**Setting the density of NbAu2 (P6/mmm) by adjusting the biaxial strain in the (0001) plane**

We look for the biaxial strain in the (0001) plane that brings the density of NbAu2 (P6/mmm) to 15.7 g/cm³, allowing a deviation of 0.1 g/cm³. Each run uses rMS-RPBEl in VASP. Only the settings 0, +1, +2 and +3 % are available for the runs, so the answer has to be one of these.

The search begins with a run at 0 %, which gives 15.9 g/cm³. It is known that stretching a crystal usually lowers its density. Since the value so far is too high, this points the search toward +2 %, and that setting gives 15.4 g/cm³. From a straight line through the two latest points, the target should be near +0.8 %. At +1 %, the nearest possible setting, we get 15.7 g/cm³. That result is close enough to 15.7 g/cm³, and the search stops after three runs.